Finding the biaxial strain in the (0001) plane that sets the mean nearest-neighbour distance of CaMg2As2 (P-3m1)

We look for the biaxial strain in the (0001) plane at which CaMg2As2 (P-3m1) has a mean nearest-neighbour distance of 2.7514 Å, within 0.0020 Å. The runs use PBEsol in VASP. Calculations exist for -0.8, 0, +0.8 and +1.6 % and for no other settings.

Starting at 0 % yields 2.7217 Å. The current value is too low, and stretching a crystal usually moves its atoms apart. We therefore try +0.8 % and get 2.7368 Å.

From the last two runs, a straight line hits the target at roughly +1.57 %. At +1.6 %, the closest setting, the result is 2.7521 Å. That is close enough to 2.7514 Å. The search stops after three runs.

Below is the full list of runs, in the order they were made.

```
strain (%)  mean nearest-neighbour distance (Å)
0                                        2.7217
0.8                                      2.7368
1.6                                      2.7521
```